At which share of Ti replaced by Hf does the volume per atom of ZrTi3O8 (C2/m) reach 12.4 Å³, within 0.1 Å³? MACE-MPA-0 calculations in MACE are used to find out. The accessible settings are limited to 0, 33.3, 66.7 and 100 %.

The search begins at 100 %, with a result of 12.9 Å³. Since the first run, at the extreme setting, came out too high, the search can only move in one direction. 66.7 % comes next and gives 12.4 Å³. With the result this close to 12.4 Å³, within the tolerance, no further runs are needed. The search took two runs.